# Finding the biaxial strain in the (10-10) plane that gives NiTe2 (CdI2 type) a target Fermi velocity

This search looks for the biaxial strain in the (10-10) plane that brings the Fermi velocity of NiTe2 (CdI2 type) to 6.09 ×10⁵ m/s, to within 0.01 ×10⁵ m/s, using LDA calculations in Elk 10.4.9. These calculations start from structures relaxed with another method, PBE+D3(BJ). The set of permitted settings is limited to -1.5, -0.75, 0, +0.75 and +1.5 %.

Starting at 0 %, the run returns 6.17 ×10⁵ m/s.

This is too high, and one run does not show which way to go. A second run at +0.75 % gives 6.09 ×10⁵ m/s. That lies within the tolerance, which ends the search.